This section shows how the pressure needed for a mean nearest-neighbour distance of 2.441 Å in Ga4BiAs3 (Pmm2) can be found by calculation. We accept a deviation of 0.004 Å and use PBEsol in VASP. It should be kept in mind that runs are possible at 0, 2, 4, 6 and 8 GPa and at no other settings.

At 0 GPa, the calculated value is 2.488 Å.

The value so far is too high. We know that pressure usually brings the atoms closer together, so the next setting to try is 4 GPa. It gives 2.442 Å. The result meets the target of 2.441 Å within the tolerance, and no further runs are needed.